For Nb3W3C5 (Cm), the share of Nb replaced by Ta is varied until the calculated lattice parameter c equals 5.3230 Å within 0.0005 Å. All runs use PET-OMAD-S in UPET. Calculations are available only at the settings 0, 33.3, 66.7 and 100 %.

At 0 %, the first calculation yields 5.3285 Å. First run: extreme setting, value too high. Only the settings on one side remain, so 66.7 % comes next. Result: 5.3229 Å. At 66.7 %, the value of 5.3229 Å lies within the tolerance, so 66.7 % is the answer. In total, two runs were needed. Interpolation between the runs suggests that 5.3230 Å is reached precisely at about 65.5 %.